The aim here is to find at which pressure the lattice parameter c of MgSnO2 (P4mm) comes to 3.894 Å, within 0.040 Å. I answer this with LDA calculations in VASP 6.6.1. Calculations can be carried out only at the following settings: 0, 2, 4, 6 and 8 GPa.

I began at 0 GPa and obtained 4.647 Å. Given that pressure usually shortens the lattice parameters, and that the value so far was too high, the appropriate next setting was 4 GPa. At this setting I found 4.149 Å. From a linear estimate through the last two points, the target should lie at roughly 6.0 GPa. I chose 6 GPa as the nearest available setting, which gave 4.013 Å. A straight line through the last two runs reaches the target at about 7.7 GPa. The nearest available setting is 8 GPa, which gave 3.903 Å. The result agrees with the target within the tolerance, and the search was complete after four runs.